The task is to find the biaxial strain in the (010) plane at which Ti5Ir6Mo (Pm) has a mean nearest-neighbour distance of 2.6054 Å. A result within 0.0020 Å counts. We use PBEsol in the unnamed plane-wave code. The answer must come from the settings we can actually run. Those are -1.5, -0.75, 0, +0.75 and +1.5 %, and only those.

Our starting point is -0.75 %. There the value is 2.5932 Å.

We are too low at the moment. Recall that stretching a crystal usually moves its atoms apart. This points us to 0 %, which gives 2.6049 Å. The result lies within the tolerance. The search is over after two runs.